At which strain along [11-20] under uniaxial stress does the volume per atom of HfSe2 (CdI2 type) reach 24.768 Å³, within 0.030 Å³? I answer this with r2SCAN+D3(BJ) calculations in VASP. I could only run the calculations at -2.4, -1.6, -0.8 and 0 %.

My first run is at -1.6 % and yields 24.826 Å³. The last result was too high. Since stretching a crystal usually gives it more volume, the target lies toward -2.4 %, and that run gave 24.692 Å³. The closest result I obtained is 24.826 Å³, for -1.6 %. It is not within the tolerance of the target. The neighbouring settings -2.4 % and -1.6 % bracket 24.768 Å³, and a straight line between their results crosses it at about -1.95 %.